### Tuning the uniaxial stress of Rh (hcp) through the strain along [0001] under uniaxial stress

In this exercise we ask at which strain along [0001] under uniaxial stress the uniaxial stress of Rh (hcp) reaches 1.4 GPa, within 0.3 GPa. We answer the question with PET-OMAD-S calculations in UPET. You are limited to the settings -1, -0.5, +0.5 and +1 %, and no runs can be made at values in between.

Our first run is at −0.5 %, and it comes out at −1.5 GPa.

Our current result is too low, and we know that more stretching needs more tensile stress. This tells us which side of the range to search, and the next run, with +0.5 %, gives 1.6 GPa.

This lies within the tolerance of the target, so the search ends here.

Interpolated between the runs, the setting for exactly 1.4 GPa comes out at around +0.435 %.